**Adjusting the volume per atom of Ta2W2Se5S3 (P3m1) by share of Se replaced by Te**

This section follows a search for the share of Se replaced by Te at which the volume per atom of Ta2W2Se5S3 (P3m1) equals 23.3 Å³ within 0.2 Å³, using rVV10 in the unnamed plane-wave code. The calculations can only be run at the following settings: 0, 20, 60, 80 and 100 %.

The search begins at 20 %, where the value is 21.6 Å³. The result is too low, but from one point we cannot yet see the direction. A second run at 0 % gives 21.1 Å³. A linear estimate based on the last two runs places the target at roughly 88 %. At 80 %, the closest setting we can use, the result is 23.3 Å³. This agrees with the target within the tolerance, which concludes the search.